At what biaxial strain in the (0001) plane does the minimum direct gap of BeTe (wurtzite) reach 3.952 eV, within 0.010 eV? Calculations with G0W0@PBEsol in VASP answer this. Each crystal structure was first relaxed with PBEsol, then used in these calculations. The choice of settings is fixed. Calculations can be done at -2.25, -1.5, -0.75 and 0 %, and at no other values.

At 0 %, the first run gives 3.751 eV. At the end of the range, the first run gave a value that is too low. That leaves settings on one side only. Next is -1.5 %, which gives 3.950 eV. The result matches 3.952 eV within the tolerance. We stop here.